Finding the biaxial strain in the (001) plane that gives SiGeO4 (Cmmm) the wanted band gap

Goal: find the biaxial strain in the (001) plane at which SiGeO4 (Cmmm) has a band gap of 3.58 eV, give or take 0.04 eV. Method: PBE in FLEUR MaX-R8.1. The geometries used here were relaxed with PBEsol first. The runs are limited to the following settings: -3, -1.5, 0, +1.5 and +3 %.

Run 1 at 0 % comes out at 3.10 eV. Below target. To see which way to go, the next run is at +3 %, with 2.77 eV. The last two runs, joined by a straight line, hit the target at roughly -4.4 %. -3 % is the nearest setting I can use, and it gives 3.55 eV. This one is inside the tolerance, and the search ends with three runs.